Target: a formation energy of -1.01 eV/atom, within 0.10 eV/atom, among 13 crystals of three elements. Each candidate is calculated in turn with revPBE in SIESTA 5.4.2. For all candidates, the mean atomic mass is known beforehand:

| candidate | structure | mean atomic mass (u) |
|---|---|---|
| Ge3Pb3C2 | R3m | 107.9 |
| Pd4Si3Ge | Pm | 72.8 |
| TaNbC | P3m1 | 95.3 |
| TaNb3P4 | Imm2 | 72.9 |
| HfSi3O8 | R3m | 32.6 |
| LuInSn | Imma | 136.2 |
| Zr2HfN4 | Imma | 59.6 |
| SrTiO3 | I4/mcm | 36.7 |
| Mg8Ge3Sn | Pm-3m | 44.3 |
| Si3SnO8 | R3m | 27.6 |
| InAg6Sn | P4/mmm | 110.1 |
| LiNbO3 | R-3c | 29.6 |
| Si3GeO8 | R3m | 23.7 |

Among crystals of three elements, a higher mean atomic mass has mostly gone with a higher formation energy in earlier results. The search uses this as a guide.

1. The search begins with Zr2HfN4, at -1.67 eV/atom.
2. The result is too low. Next is TaNb3P4, whose mean atomic mass is higher (72.9 u), giving -0.98 eV/atom.

The result is within tolerance, and the search ends with this crystal after two runs.